This report covers a search for the strain along [11-20] under uniaxial stress that gives Al4TeSeS2 (P3m1) a band gap of 0.322 eV within 0.007 eV, based on PBE+D3(BJ) calculations in GPAW. The available settings are limited to 0, +1, +2 and +3 %, and no runs are possible in between.

The initial calculation is made at 0 % and returns 0.373 eV.

With +1 %, the next run gives 0.325 eV. This follows from the first run, which used the outermost setting and returned a value that was too high, so only one side of the range was left to search. This is within tolerance of the target, and the search ends.